Calculations with r2SCAN in VASP 6.6.1 are used to find the biaxial strain in the (001) plane that brings the volume per atom of MnFeCo2Ni4 (Pmm2) to 10.71 Å³, within 0.02 Å³. Calculations can be done at -4.5, -3, -1.5 and 0 % and at no other setting.

The search begins at 0 %, with a result of 11.08 Å³. It is known that stretching a crystal usually gives it more volume. With the current value too high, the search continues at −1.5 %, which yields 11.03 Å³. The last change went the right way without reaching the target. Continuing to −3 % gives 10.88 Å³. By a linear estimate from the last two runs, the target lies at about −4.7 %. The next run is at −4.5 %, the nearest available setting, and gives 10.71 Å³. This is within the tolerance, and the search ends.

For reference, the runs are listed below in the sequence in which they were performed.

| strain (%) | volume per atom (Å³) |
|---|---|
| 0 | 11.08 |
| −1.5 | 11.03 |
| −3 | 10.88 |
| −4.5 | 10.71 |